RbKMg2F6 (P4/mmm): adjusting the biaxial strain in the (001) plane to obtain a set band gap

For RbKMg2F6 (P4/mmm), the biaxial strain in the (001) plane was varied to bring the band gap to 7.301 eV, within 0.010 eV. Each run was a PBEsol calculation in VASP. The only settings at which runs could be carried out were -2.4, -1.6, -0.8 and 0 %.

The first run, at 0 %, gave 7.141 eV. Since the first run had been at the end of the available settings and its value was too low, the remaining candidates all lay on one side. Running −0.8 % next gave 7.223 eV. From a straight line through the two most recent runs, the target lay at about −1.56 %. The next run was made at −1.6 %, the nearest available setting, and gave 7.297 eV. Since this lay within the tolerance, no further runs were needed, and three runs had been made in total.